Candidates come from a set of 10 crystals that contain lead, and LDA calculations in GPAW 26.7.0 give the effective electron mass of each in turn until one reaches 0.22 mₑ, within 0.01 mₑ. For each candidate, earlier calculations supply the minimum direct gap, shown in the table that follows.

| candidate | minimum direct gap (eV) |
|---|---|
| La2SnPbO6 (R3) | 2.719 |
| Ge2PbTe2Se (P3m1) | 0.406 |
| MgPbS2 (R3m) | 1.570 |
| SnPbO3 (Amm2) | 2.705 |
| Pb4Se3S (Imm2) | 0.917 |
| CsPbBr2F (P4/mmm) | 1.398 |
| SiPbC2 (P-4m2) | 1.302 |
| Zr2SnPbO6 (Pmm2) | 1.652 |
| K2Pb2Se5 (C2/c) | 1.087 |
| CsPbCl3 (cubic perovskite) | 1.439 |

Earlier results for crystals that contain lead show that those with a larger minimum direct gap mostly have a larger effective electron mass. This guides the choice of the next candidate.

1. The search begins with La2SnPbO6. Its effective electron mass comes out at 1.71 mₑ.
2. Too high, so we turn to Ge2PbTe2Se, whose minimum direct gap of 0.406 eV is smaller. It gives 0.20 mₑ.
3. Too low, so we turn to Pb4Se3S, whose minimum direct gap of 0.917 eV is larger. It gives 0.22 mₑ.

This meets the target of 0.22 mₑ, and the search stops after three runs.